The search seeks, among 13 crystals that contain iridium, one with a volume per atom of 16.01 Å³ to within 0.20 Å³, calculating each candidate in turn with MACE-MPA-0 in MACE 0.3.16. Known values of mean atomic mass for the candidates are as follows.

| candidate | mean atomic mass (u) |
|---|---|
| IrMoTe2Se2 (P2/m) | 116.89 |
| ZrIr3 (Cu3Au type) | 166.97 |
| NbAl5Ir2 (I4/mmm) | 76.53 |
| BaTiIr6Si4 (P6/mmm) | 120.90 |
| Al4Ni2CuIr (Pmm2) | 60.13 |
| Al6Ni2PtRh2Ir (I4mm) | 72.70 |
| Fe3Ni5Pt3Ir (Pmmm) | 103.20 |
| AlIr (CsCl type) | 109.60 |
| Pd2IrRuGe2 (P4/nmm) | 108.56 |
| Al2CoIr (P4/mmm) | 76.28 |
| Ga2CoIr (P4/mmm) | 97.65 |
| TaIr2Mo (P4/mmm) | 165.34 |
| Hf2TaIrO8 (Cmm2) | 71.51 |

The choice is guided by earlier results for crystals that contain iridium, in which the volume per atom is mostly larger where the mean atomic mass is higher.

The first candidate, TaIr2Mo, gives a volume per atom of 15.49 Å³.

Since the value is too low, ZrIr3 follows, with its higher mean atomic mass of 166.97 u. The result is 15.88 Å³.

This crystal is therefore the one sought, and the search ends.